A band gap target and a screen of crystals of space group R3m

Among 13 crystals of space group R3m, which one reaches a band gap of 6.4 eV, within 0.2 eV? Candidates are calculated one by one with HSE06@PBE in GPAW. For the structures themselves, a prior relaxation with r2SCAN was used. Each candidate's mean atomic mass is already available and listed here.

```
candidate   mean atomic mass (u)
BaCO3                         39
GaAlSb2                       85
Cs2CdSeSO6                    53
CsAlBr2Cl2                    65
KS3Br                         43
CsIO3                         62
GaAlAs2                       62
KClO3                         25
GaAlP2                        40
Cs2SnI3Br3                   112
ZrSnPb2O6                     72
LiNO3                         14
MgHgSe2                       96
```

For crystals of space group R3m, earlier results suggest that a higher mean atomic mass usually comes with a smaller band gap, so the choice follows that trend. First up is KClO3, which gives 6.7 eV. To bring the value down, BaCO3 is next, as its mean atomic mass is higher (39 u). The result is 6.5 eV. It falls within the tolerance, so the crystal has been found.